At which pressure does the volume per atom of PbF4 (I4/mmm) reach 13.826 Å³, to within 0.200 Å³? Calculations with MACE-MPA-0+D3(BJ) in MACE 0.3.16 can answer that. Here the choice is restricted: a run can be set up at 0, 2, 4 and 8 GPa, but nowhere else.

A first calculation is made at 0 GPa. It returns 16.113 Å³.

It is well established that pressure lowers the volume per atom. Given that the current value is too high, 2 GPa is the natural next choice, and it yields 14.363 Å³.

The last step went the right way but not far enough, so the next run goes further, to 4 GPa. It gives 13.712 Å³.

That is within the tolerance, so the search ends after three runs.